At which biaxial strain in the (001) plane does the density of Ti2Ta4WC7 (Cm) come to 12.4 g/cm³? The tolerance is 0.1 g/cm³. Runs are done with r2SCAN in VASP 6.6.1. Calculations can be done for -2.4, -1.6, -0.8 and 0 % and for no other settings.

First setting -0.8 %. The value comes out as 12.1 g/cm³.

The result is too low. From physics, stretching a crystal usually lowers its density. That points to -2.4 % as the next setting. -2.4 % gives 12.4 g/cm³.

This lies within the tolerance. The search ends.